Which of 12 crystals of space group Pm that contain phosphorus has a formation energy of −0.32 eV/atom, within 0.02 eV/atom? We calculate the formation energy for one candidate at a time with PBE in VASP 6.6.1.

Each candidate comes with a known mean atomic mass, as listed below.

| candidate | mean atomic mass (u) |
|---|---|
| Ti3Fe5P4 | 45.6 |
| Al3GaB2P6 | 29.8 |
| ScZrMn12P7 | 48.2 |
| AlGaIn4P6 | 61.8 |
| Ga4In2Sb5P | 95.7 |
| In3AsPN | 77.4 |
| Co7NiP4 | 49.6 |
| AlIn3As2P2 | 72.9 |
| Ga3In3SbAsP4 | 72.9 |
| Al3GaSb2AsP | 62.5 |
| Zr2As3PS12 | 45.7 |
| AlInSbP | 73.6 |

For crystals of space group Pm that contain phosphorus, earlier results suggest that the formation energy is mostly higher where the mean atomic mass is higher. We let this guide the search.

1. Our first choice is Ga3In3SbAsP4. Its formation energy is −0.23 eV/atom.
2. Too high, so we move to a lower mean atomic mass and try Al3GaSb2AsP (62.5 u). Its result is −0.29 eV/atom.
3. Going by a linear estimate through the last two results, the target lies at a mean atomic mass near 57.3 u. Among the remaining crystals, AlGaIn4P6 is closest with 61.8 u, and it gives −0.31 eV/atom.

So this is the crystal in question, and no further candidates need to be checked.